A target Fermi velocity among crystals of space group P3m1

The task is to find, among 15 crystals of space group P3m1, a crystal whose Fermi velocity is 1.2 ×10⁵ m/s to within 0.3 ×10⁵ m/s. I run r2SCAN calculations in VASP for one candidate after another. Earlier calculations give the mean nearest-neighbour distance of each candidate, listed in the table below.

```json
[
  {"candidate": "ScBSb2", "mean nearest-neighbour distance (Å)": 2.4202},
  {"candidate": "CuAuSnBi", "mean nearest-neighbour distance (Å)": 2.7039},
  {"candidate": "AlCuO2", "mean nearest-neighbour distance (Å)": 1.8178},
  {"candidate": "Al2CuAg", "mean nearest-neighbour distance (Å)": 2.6400},
  {"candidate": "NiWMo", "mean nearest-neighbour distance (Å)": 2.6500},
  {"candidate": "IrPbAsP", "mean nearest-neighbour distance (Å)": 2.4177},
  {"candidate": "TaWC2", "mean nearest-neighbour distance (Å)": 2.0318},
  {"candidate": "VMoC", "mean nearest-neighbour distance (Å)": 2.0537},
  {"candidate": "NbVSi", "mean nearest-neighbour distance (Å)": 2.4495},
  {"candidate": "CoNiPt2", "mean nearest-neighbour distance (Å)": 2.5215},
  {"candidate": "MgGeSb2", "mean nearest-neighbour distance (Å)": 2.6702},
  {"candidate": "NbAlN2", "mean nearest-neighbour distance (Å)": 1.9425},
  {"candidate": "CuAuSnSb", "mean nearest-neighbour distance (Å)": 2.6959},
  {"candidate": "HfWB", "mean nearest-neighbour distance (Å)": 2.2385},
  {"candidate": "TiMoC", "mean nearest-neighbour distance (Å)": 2.1185}
]
```

Earlier results for crystals of space group P3m1 show that those with a larger mean nearest-neighbour distance mostly have a higher Fermi velocity. I use this to guide my choice. My first calculation is for Al2CuAg, and it gives 8.7 ×10⁵ m/s. Since the value is too high, I choose a crystal with a smaller mean nearest-neighbour distance, namely NbAlN2 at 1.9425 Å. Its result is 3.0 ×10⁵ m/s. Too high, so the next candidate should have a smaller mean nearest-neighbour distance. I pick AlCuO2, with 1.8178 Å, which gives 1.1 ×10⁵ m/s. This candidate is the one I wanted, found after three runs.